Which of 10 crystals of space group P4/mmm has a longitudinal speed of sound of 7.577 km/s, within 0.100 km/s? The longitudinal speed of sound is calculated with PBEsol in VASP 6.6.1, one candidate at a time. The mean atomic mass, already known, is listed for each candidate:

| candidate | mean atomic mass (u) |
|---|---|
| Ru2SiGe | 76 |
| Al2CuPt | 78 |
| TaNbC2 | 74 |
| In2Pd | 112 |
| KLaSn2O6 | 51 |
| BaNaTa2O6 | 62 |
| TaCo2Ir | 123 |
| SrHfAl2O6 | 42 |
| TaCu | 122 |
| Pt2SeS | 125 |

Previous results show that, for crystals of space group P4/mmm, the mean atomic masses and longitudinal speeds of sound mostly move in opposite directions: a higher mean atomic mass goes with a lower longitudinal speed of sound. The choice was made accordingly.

For TaCo2Ir, taken first, the longitudinal speed of sound is found to be 5.678 km/s. Below target, hence a candidate with a lower mean atomic mass: Al2CuPt (mean atomic mass 78 u) gives 4.962 km/s. Departure from the rule of thumb at Al2CuPt: the result moved away from the target. More than the mean atomic mass is involved. The search is continued. To raise the value, SrHfAl2O6 is calculated (mean atomic mass 42 u, lower): 7.541 km/s. This result meets the target of 7.577 km/s, so the crystal sought has been found, after three runs.